Finding the thickness of a film with (100) faces that gives SiGeN2O (P2_1) a target mean nearest-neighbour distance

The question here is at which thickness of a film with (100) faces the mean nearest-neighbour distance of SiGeN2O (P2_1) reaches 1.6654 Å, within 0.0020 Å, and we answer it with SevenNet-l3i5 calculations in SevenNet 0.13.0. The calculations can only be carried out at 4.8, 9.5, 14.3 and 19.1 Å, so the answer has to come from among these settings.

The search begins at 19.1 Å, where the value is 1.6978 Å. The first run used the setting at the very end of the range, and its result came out too high. That leaves only the settings on one side of it, so the next run used 9.5 Å, which gave 1.6899 Å. The change was in the right direction but not large enough, so the next run at 4.8 Å goes further and gives 1.6641 Å. This meets the tolerance, and the search is finished.

Here is the full list of runs from this page, kept in the order we ran them.

| thickness (Å) | mean nearest-neighbour distance (Å) |
|---|---|
| 19.1 | 1.6978 |
| 9.5 | 1.6899 |
| 4.8 | 1.6641 |